Searching tin vacancies for a given defect formation energy

Among 15 tin vacancies we look for a crystal whose defect formation energy is 12.288 eV to within 0.400 eV. Each candidate is calculated separately with PET-OMat-S+D3(BJ), using UPET 0.3.1.

Earlier calculations give the following values of outward shift of the neighbours for the candidates.

<table>
<tr><th>candidate</th><th>crystal structure</th><th>defect</th><th>mean outward shift of neighbours (Å)</th></tr>
<tr><td>SnO2</td><td>P4_2/mnm</td><td>Sn vacancy, cell of 23 atoms</td><td>0.1</td></tr>
<tr><td>CuAgHgSnTe4</td><td>I-4</td><td>Sn vacancy, cell of 31 atoms</td><td>-0.4</td></tr>
<tr><td>ZrHfSnSe6</td><td>P3m1</td><td>Sn vacancy, cell of 35 atoms</td><td>-0.1</td></tr>
<tr><td>Zn2GeSnO6</td><td>R3</td><td>Sn vacancy, cell of 39 atoms</td><td>0.1</td></tr>
<tr><td>CdSnCl6</td><td>–</td><td>Sn vacancy, sheet, cell of 31 atoms</td><td>-0.3</td></tr>
<tr><td>Si2GeSn3N8</td><td>Pm</td><td>Sn vacancy (site 2 of 3), cell of 27 atoms</td><td>0.0</td></tr>
<tr><td>Ge5Sn3</td><td>P3m1</td><td>Sn vacancy (site 1 of 3), cell of 31 atoms</td><td>-0.5</td></tr>
<tr><td>Sn3SeS5</td><td>P3m1</td><td>Sn vacancy (site 1 of 3), cell of 35 atoms</td><td>0.0</td></tr>
<tr><td>TiSn3Se4S4</td><td>P3m1</td><td>Sn vacancy (site 1 of 3), cell of 47 atoms</td><td>0.0</td></tr>
<tr><td>PtSnS4</td><td>P-3m1</td><td>Sn vacancy, cell of 23 atoms</td><td>0.0</td></tr>
<tr><td>SnPb2I6</td><td>P-3m1</td><td>Sn vacancy, cell of 35 atoms</td><td>0.0</td></tr>
<tr><td>ZrSn2S6</td><td>C2/m</td><td>Sn vacancy, cell of 26 atoms</td><td>0.1</td></tr>
<tr><td>SnSe2</td><td>CdI2 type</td><td>Sn vacancy, −1% biaxial strain in the (0001) plane, cell of 26 atoms</td><td>-0.1</td></tr>
<tr><td>HfSn3O8</td><td>C222</td><td>Sn vacancy (site 1 of 2), cell of 35 atoms</td><td>0.3</td></tr>
<tr><td>InCuSn2P4</td><td>I-4</td><td>Sn vacancy (site 1 of 2), cell of 31 atoms</td><td>-0.4</td></tr>
</table>

Among tin vacancies, earlier results show a common trend: the larger the outward shift of the neighbours, the higher the defect formation energy, in most cases. This trend directs the search. For the Sn vacancy in TiSn3Se4S4, chosen first, the result is 2.913 eV. The result is below the target. The next candidate should have a larger outward shift of the neighbours, and the Sn vacancy in HfSn3O8 (outward shift of the neighbours 0.3 Å) gives 12.159 eV. The search ends here after two runs: this crystal meets the target.